### A screen of crystals of space group R-3m that contain chlorine by minimum direct gap

The question here is which of 10 crystals of space group R-3m that contain chlorine reaches a minimum direct gap of 4.50 eV, give or take 0.10 eV. We calculated the minimum direct gap one candidate at a time, using PBE in GPAW. We start from the volumes per atom of the candidates, which were calculated before:

| candidate | volume per atom (Å³) |
|---|---|
| K2HCl | 27.69 |
| BaCaCl2F2 | 24.84 |
| LiAgCl2 | 19.74 |
| Ag2ICl | 25.71 |
| SrMgCl4 | 25.30 |
| Sr2NCl | 23.59 |
| RbLaCl4 | 32.38 |
| Li4PCl | 18.63 |
| K2BrCl | 34.63 |
| CsLaCl4 | 34.55 |

For crystals of space group R-3m that contain chlorine, a larger volume per atom usually goes along with a larger minimum direct gap, based on earlier results. This helped us choose the next candidate. The first candidate is Sr2NCl, and its minimum direct gap comes out as 1.97 eV. Since this is too low, the next candidate should have a larger volume per atom. We chose RbLaCl4 (32.38 Å³) and got 4.05 eV. Following a straight line through the last two points, the target should be at a volume per atom of roughly 34.28 Å³. CsLaCl4 (34.55 Å³) is the closest remaining candidate, and it gives 4.02 eV. The result for CsLaCl4 is further from the target than before, which the rule of thumb did not predict. The volume per atom is only part of the story, and the search goes on. Since the result falls short of the target, K2BrCl is chosen next for its larger volume per atom of 34.63 Å³. Its value is 4.50 eV. This matches 4.50 eV within the tolerance, so the search is over.